Target: volume per atom of AlGaAsP (P3m1) equal to 22.427 Å³ (tolerance 0.040 Å³). Varied: biaxial strain in the (0001) plane. Method: PET-OMat-S, UPET 0.3.1. The data set contains runs at -1, -0.5, 0, +0.5 and +1 % and at no other settings.

Starting value: 22.232 Å³ at 0 %. The current value is too low. Since stretching a crystal usually gives it more volume, the next setting is +0.5 %, which gives 22.410 Å³. That lies within the tolerance, so no further runs are made.